### Hf2P (P-62m): finding the biaxial strain in the (0001) plane that gives a chosen volume per atom

The task is to find the biaxial strain in the (0001) plane that gives Hf2P (P-62m) a volume per atom of 17.58 Å³, to within 0.06 Å³. The volume per atom is calculated with MACE-MPA-0 in MACE. Runs are possible at -3, -1.5, 0, +1.5 and +3 % and at no other setting.

We begin at +1.5 %. The result is 18.16 Å³. The value so far is too high. It is known that stretching a crystal usually gives it more volume. The next setting is therefore −1.5 %, on the side this points to. It gives 17.56 Å³. With this result the target is met within the tolerance. In total the search took two runs. By interpolation, a value of precisely 17.58 Å³ corresponds to about −1.40 %.